Which of 12 crystals of space group P3m1 has a minimum direct gap of 1.36 eV, within 0.10 eV? To answer this, we calculate the minimum direct gap of one candidate after another with HSE06 in the unnamed code. We begin from the values of formation energy found in earlier calculations, which are given for each candidate in the table.

| candidate | formation energy (eV/atom) |
|---|---|
| Al2Ga4Sb3P3 | -0.3035 |
| RbGaSbH | -0.3816 |
| AlAgS2 | -0.8339 |
| HgZnTe2 | -0.4269 |
| AlIn5As3P3 | -0.3793 |
| Al6SbAs4P | -0.5516 |
| In4AsP3 | -0.3317 |
| MgHfN2 | -1.4279 |
| MgZrN2 | -1.3893 |
| MgZnS2 | -1.2619 |
| MgHgTe2 | -0.6522 |
| MgTiN2 | -1.2974 |

For crystals of space group P3m1, earlier results indicate that the minimum direct gap is mostly smaller where the formation energy is higher. The choice of candidate is guided accordingly. The first candidate is AlAgS2. Its minimum direct gap comes out as 2.94 eV. Too high a value calls for a higher formation energy. The next candidate is In4AsP3, at -0.3317 eV/atom, and it yields 1.05 eV. A linear estimate from the last two results places the target near a formation energy of -0.4141 eV/atom. The closest remaining candidate is HgZnTe2, with -0.4269 eV/atom. It yields 0.82 eV. For HgZnTe2, the value moved away from the target rather than toward it. The formation energy is therefore not the only factor, and the search goes on. As the result is too low, we proceed to Al6SbAs4P, whose formation energy of -0.5516 eV/atom is lower. The calculation gives 1.29 eV. The result matches the target of 1.36 eV within the tolerance, so this is the crystal we were looking for.